**The maximum zone-centre phonon frequency without LO shift of crystals of space group Pm-3n and the search for a target value**

The aim is to find which of 11 crystals of space group Pm-3n has a maximum zone-centre phonon frequency without LO shift of 207 cm⁻¹, within 5 cm⁻¹. The maximum zone-centre phonon frequency without LO shift is calculated for one candidate at a time, with PBE in VASP.

For each candidate, the volume per atom is available from earlier calculations. The table that follows gives these values.

| candidate | volume per atom (Å³) |
|---|---|
| TiMo3 | 16.03 |
| Nb3Au | 17.89 |
| LaPd3Se4 | 22.56 |
| Ti3Ir | 15.73 |
| Ta3Au | 17.97 |
| Nb3Ir | 17.17 |
| AlMo3 | 15.33 |
| MgO | 14.85 |
| AgMo3 | 16.02 |
| Mn3Ga | 11.54 |
| PtMo3 | 15.72 |

The choice of candidates rests on earlier results for crystals of space group Pm-3n. In these, the maximum zone-centre phonon frequency without LO shift is mostly lower where the volume per atom is larger.

MgO is calculated first. The result is 671 cm⁻¹.

Since the result is too high, Ta3Au is chosen next for its larger volume per atom of 17.97 Å³. It yields 209 cm⁻¹.

The result meets the target of 207 cm⁻¹ within the tolerance. This crystal is the one sought, and the search ends after two runs.